Goal: find among 15 crystals that contain zinc one with a band gap of 2.946 eV within 0.100 eV. Candidates are calculated one after another using mBJ in VASP. Before these calculations, the geometries were relaxed with HSE06.

Candidates and their known mean atomic mass:

```
candidate	mean atomic mass (u)
Zn6SeS5 (P-62m)	53
ZnCu2GeSe4 (I-4)	73
ZrZnO3 (I4/mcm)	41
Mg3ZnC4N8 (R-3m)	19
BaSrZn2O4 (Amm2)	52
ZnSiN2 (Pna2_1)	30
Mg3ZnSe4 (P-43m)	57
ZnCN2 (I-42d)	26
Mg3ZnS4 (P-43m)	33
ZnS (P3m1)	49
InGaZnO4 (R3m)	45
Zn2GaAgS4 (I-42m)	55
ZnCN2 (R-3m)	26
Zn2GaAgS4 (Ama2)	55
Mg5ZnO6 (P-6m2)	24
```

Known trend for crystals that contain zinc: as mean atomic mass rises, band gap mostly falls. The choice of candidates follows this. Candidate 1 is ZnCN2 (I-42d). The calculated band gap is 5.176 eV. Too high. So the next pick has a higher mean atomic mass. Zn6SeS5, with 53 u, gives 1.758 eV. The two latest results on a straight line point to a mean atomic mass near 44 u. Of the remaining crystals, InGaZnO4 is closest, with 45 u. It gives 2.935 eV. This is the crystal that was looked for. The search ends here.